Sought is the pressure at which CuAg2Sn (P3m1) has a volume per atom of 18.40 Å³ (within 0.08 Å³). Calculations with MACE-MPA-0 in MACE are used for this. Only the settings 0, 2, 4, 6 and 8 GPa can be used for the runs.

First, 0 GPa is tried. This gives 18.91 Å³.

Because pressure lowers the volume per atom, a value that is too high indicates on which side the next setting should lie. The setting 4 GPa was taken and yielded 17.95 Å³.

A straight line through the last two runs reaches the target at about 2.1 GPa. The nearest available setting, 2 GPa, gives 18.39 Å³.

Since the tolerance is satisfied, the search stops at this point, after three runs.